Finding the pressure that gives BaTiO3 (cubic perovskite) a chosen lattice parameter a

We want to know at which pressure the lattice parameter a of BaTiO3 (cubic perovskite) comes to 3.9850 Å, allowing a deviation of 0.0020 Å. Calculations with PBE in Quantum ESPRESSO give the answer. The runs can only be made at the following settings: 0, 2, 4 and 6 GPa.

At 6 GPa, the first run gives a value of 3.9709 Å.

We know that pressure usually shortens the lattice parameters. With the current value too low, this points to 4 GPa as the next setting, which gives 3.9851 Å. After two runs, we have our answer: at 4 GPa, the value is 3.9851 Å.